Biaxial strain in the (010) plane and the volume per atom of GaIn2Sb2As (Imm2): locating a target value

Exercise: at which biaxial strain in the (010) plane does the volume per atom of GaIn2Sb2As (Imm2) reach 33.655 Å³, within 0.080 Å³? We answer this with calculations using PET-OMat-S in UPET. The allowed settings are 0, +1.2, +2.4 and +3.6 %. We cannot run a calculation at any other setting.

The first setting is 0 %. The value there is 31.919 Å³. The value so far is too low. We know that stretching a crystal usually gives it more volume. So the next setting is +1.2 %, on the side this points to. It gives 32.451 Å³. Draw a straight line through the last two results. It meets the target near +3.9 %. We run at +3.6 %, the closest setting. The result is 33.603 Å³. That is within the tolerance, and no further run is needed.